We searched 9 crystals of space group Pnma for a band gap of 3.5 eV (within 0.2 eV). The band gap of each candidate was computed in turn with PBEsol in CP2K. The crystal structures had been relaxed with r2SCAN before these calculations.

For guidance we list the known mean atomic mass of each candidate:

| candidate | mean atomic mass (u) |
|---|---|
| Fe3B | 45 |
| ZrO2 | 41 |
| CsKPO3F | 39 |
| GaPbBO4 | 50 |
| Al2SiO5 | 20 |
| LaScSe3 | 84 |
| HfPdSi | 104 |
| LaYSe3 | 93 |
| TiPtSi | 90 |

For crystals of space group Pnma, earlier results indicate that the band gap is mostly smaller where the mean atomic mass is higher. We rely on this when choosing candidates.

1. For Fe3B, the first candidate, we obtain 0.0 eV.
2. The result falls short of the target, which points to a lower mean atomic mass. We therefore take Al2SiO5 (20 u) and obtain 5.0 eV.
3. The result exceeds the target, which points to a higher mean atomic mass. We therefore take ZrO2 (41 u) and obtain 2.8 eV.
4. From a linear estimate based on the last two results, the target corresponds to a mean atomic mass near 34 u. The closest remaining candidate is CsKPO3F (39 u), which yields 4.7 eV.

At this point the search ends without a match. Going by the results so far and the rule that guided the search, the crystal we are looking for should have a mean atomic mass between 39 u and 41 u, yet none of the untried candidates falls in that range. The closest we came was ZrO2, with 2.8 eV.